The question here is which share of S replaced by Se brings the lattice parameter c of HgS (Pnma) to 4.3670 Å within 0.0090 Å, and we address it with r2SCAN+D3(BJ) in VASP 6.6.1. Only the settings 0, 25, 50, 75 and 100 % were available for the calculations, and any answer must be drawn from them.

A first calculation at 0 % gives 4.2665 Å. With the first run at a limit of the range and its value too low, the search could move in one direction only. It turned next to 50 %, and the result was 4.3622 Å. The result falls within the tolerance, which ends the search after two runs.